Calculations with r2SCAN+rVV10, performed in the unnamed code, are used to determine the pressure at which the volume per atom of Al3B4N7 (Cm) equals 9.466 Å³ to within 0.050 Å³. Within this study, a crystal can be evaluated at 0, 2, 4, 6 and 8 GPa only.

Starting at 4 GPa, one obtains 9.846 Å³. So far the value is too high. It is known that pressure lowers the volume per atom. The search therefore moves to 8 GPa, and the result is 9.320 Å³. Drawing a straight line through the two most recent points, one expects the target at roughly 6.9 GPa. The run at 6 GPa, the nearest available setting, gives 9.555 Å³. Although 9.466 Å³ lies between the results for 6 GPa and 8 GPa, which are adjacent among the available settings, neither result falls within the tolerance. Of the two, 6 GPa comes closest, with 9.555 Å³. Interpolating linearly gives an estimate of about 6.8 GPa.